## Sifting through crystals with the Heusler structure in pursuit of a given lattice parameter a

Which of 17 crystals with the Heusler structure has a lattice parameter a of 6.7182 Å, to within 0.0400 Å? To find out, the lattice parameter a is calculated for one candidate at a time with PET-OMat-S in UPET 0.3.1. The candidates and their known values of mean atomic mass are these:

```json
[
  {"candidate": "TaNbAl2", "mean atomic mass (u)": 82.0},
  {"candidate": "Ni2CuW", "mean atomic mass (u)": 91.2},
  {"candidate": "CoAg2Pb", "mean atomic mass (u)": 120.5},
  {"candidate": "Al2RhIr", "mean atomic mass (u)": 87.3},
  {"candidate": "TiFe2Sn", "mean atomic mass (u)": 69.6},
  {"candidate": "MgInAg2", "mean atomic mass (u)": 88.7},
  {"candidate": "Mn2ReSi", "mean atomic mass (u)": 81.0},
  {"candidate": "MnNi2Hg", "mean atomic mass (u)": 93.2},
  {"candidate": "FeRh2Sn", "mean atomic mass (u)": 95.1},
  {"candidate": "Co2AgSn", "mean atomic mass (u)": 86.1},
  {"candidate": "LiTa2Mo", "mean atomic mass (u)": 116.2},
  {"candidate": "CdCo2Ge", "mean atomic mass (u)": 75.7},
  {"candidate": "ScInPd2", "mean atomic mass (u)": 93.2},
  {"candidate": "NbV2W", "mean atomic mass (u)": 94.7},
  {"candidate": "ScHfCo2", "mean atomic mass (u)": 85.3},
  {"candidate": "TmInAg2", "mean atomic mass (u)": 124.9},
  {"candidate": "CaCdPt2", "mean atomic mass (u)": 135.7}
]
```

Looking at earlier results for crystals with the Heusler structure, a higher mean atomic mass generally comes with a larger lattice parameter a. This trend, limited to crystals with the Heusler structure, shapes the search. Beginning with FeRh2Sn, we obtain a lattice parameter a of 6.2622 Å. The last result is too low. Going to a higher mean atomic mass means CoAg2Pb, with 120.5 u, and its result is 6.7343 Å. This crystal is the one the search set out to find.